# Determination of the biaxial strain in its plane at which SnP2S6 (single layer) attains a specified mean nearest-neighbour distance

The question considered is which biaxial strain in its plane brings the mean nearest-neighbour distance of SnP2S6 (single layer) to 2.106 Å, with a tolerance of 0.001 Å. It is answered by SevenNet-l3i5 calculations in SevenNet. The search is restricted to the computed settings, namely 0, +1, +2 and +4 %.

The run at +4 %, the first of the series, gives 2.116 Å.

As stretching a crystal usually moves its atoms apart, and the value obtained so far was too high, the search continued with +1 %. The result was 2.106 Å. This value lies within the tolerance of the target, and the search stops after two runs.